We search among 14 crystals that contain zirconium for one with a band gap of 2.12 eV within 0.10 eV, computing one candidate after the other with PBE in ABINIT.

Earlier calculations give the formation energy of each candidate, as the following table lists.

| candidate | structure | formation energy (eV/atom) |
|---|---|---|
| ZrSi4C5 | R3m | -0.117 |
| ZrSi2GeSn2N8 | Pm | -0.401 |
| ZrHf2NbO8 | C222 | -3.167 |
| Zr2Si2GeSnN8 | Pm | -0.673 |
| ZrO2 | P2_1/c | -3.390 |
| Zr2HfTiO8 | I-42m | -3.290 |
| Sr2ZrHfO6 | P4/mmm | -3.257 |
| ZrTi2N3 | P-3m1 | -1.710 |
| ZrTiPb2O6 | I4/m | -2.352 |
| ZrHfTiO6 | P3m1 | -3.144 |
| Zr4AlC3 | P6_3/mmc | -0.829 |
| Zr3Ti4NbSi8 | Pmm2 | -0.494 |
| Cs4ZrSnI12 | R-3m | -1.248 |
| Zr4HfTaNbN7 | Cm | -1.516 |

Among crystals that contain zirconium, a higher formation energy mostly goes with a smaller band gap, according to earlier results. This guides our choice of candidates. First we compute Sr2ZrHfO6 and find a band gap of 3.50 eV. Since the value is too high, we choose ZrTiPb2O6, with a higher formation energy of -2.352 eV/atom, and obtain 2.17 eV. With this the target 2.12 eV is reached, and this crystal is our answer. The search uses two runs.